# Tuning the Drude plasma energy of PdTe2 (CdI2 type) by pressure

I want the pressure at which the Drude plasma energy of PdTe2 (CdI2 type) reaches 5.58 eV, within 0.04 eV. I calculate it with PBE in GPAW. I can only run the calculation at 0, 1.5, 3 and 6 GPa.

I begin with 0 GPa and get 5.35 eV. I started at one end of the available settings and the value was too low. Every remaining setting lies on one side. With 3 GPa the value is 5.86 eV. From a straight line through the last two runs: about 1.4 GPa. Next run at 1.5 GPa, the closest I can use. Result: 5.61 eV. This is close enough to 5.58 eV. The search ends after three runs.